We next determine the strain along [0001] under uniaxial stress that gives BaSr2O3 (P-3m1) a mean nearest-neighbour distance of 2.6018 Å, within 0.0005 Å, through a series of PBEsol calculations in VASP. Runs are available at -3, -2, -1 and 0 % and at no other settings.

Beginning at 0 %, we find 2.6089 Å. The value so far is too high. Since stretching a crystal usually moves its atoms apart, the next run moved to -1 %, which gave 2.6054 Å. From a straight line through the last pair of results, the target should be reached near -2.0 %. The nearest setting available to us is -2 %, and it yields 2.6021 Å. This is close enough to 2.6018 Å to satisfy the tolerance, and the search stops at this point.

The table below lists all of the runs described above, in the order in which they were carried out.

| strain (%) | mean nearest-neighbour distance (Å) |
|---|---|
| 0 | 2.6089 |
| -1 | 2.6054 |
| -2 | 2.6021 |